## Finding the biaxial strain in the (0001) plane that gives Ba3Sc2HfO9 (P-3m1) a chosen density

We look for the biaxial strain in the (0001) plane at which the density of Ba3Sc2HfO9 (P-3m1) reaches 6.28 g/cm³ within 0.01 g/cm³, and answer this with r2SCAN calculations in VASP. Calculations are possible at -1, -0.5, 0, +0.5 and +1 % and at no intermediate or further settings.

Our first run uses 0 % and returns 6.24 g/cm³. The current result is too low. It is known that stretching a crystal usually lowers its density. The search accordingly steps to −0.5 %, where the value becomes 6.28 g/cm³. This is close enough to the target of 6.28 g/cm³, which ends the search after two runs.